Locating a target minimum direct gap for InP (zinc blende) by scanning the thickness of a film with (110) faces

Using GPAW at the HSE06@PBE level, we search for the thickness of a film with (110) faces that brings the minimum direct gap of InP (zinc blende) to 1.95 eV within 0.04 eV. Prior to these calculations, the geometries were relaxed using PBEsol. Within this study, simulations are restricted to 4.2, 8.3, 12.5 and 16.6 Å.

A first calculation at 4.2 Å returns 2.57 eV. Starting from the outermost setting produced a result that was too high. This leaves one side of the range, and 8.3 Å is tried next, giving 1.96 eV. The result agrees with the target of 1.95 eV within the tolerance, and the search is complete.